Finding the share of Mg replaced by Pb that gives CaMgGe (half-Heusler) a chosen density

We want to know at which share of Mg replaced by Pb the density of CaMgGe (half-Heusler) comes to 3.7 g/cm³, allowing a deviation of 0.1 g/cm³. Calculations with PBE in VASP 6.6.1 give the answer. You may choose only among 0, 25, 50, 75 and 100 %, since no other settings can be run.

We start at 50 %. This gives 4.4 g/cm³. The result lies too high. One point alone does not show the trend, so we add a run at 0 %, which yields 2.9 g/cm³.

From the last two runs, a linear estimate gives about 27 %. The run at 25 %, the nearest setting available, yields 3.7 g/cm³. This meets the tolerance, and the search finishes.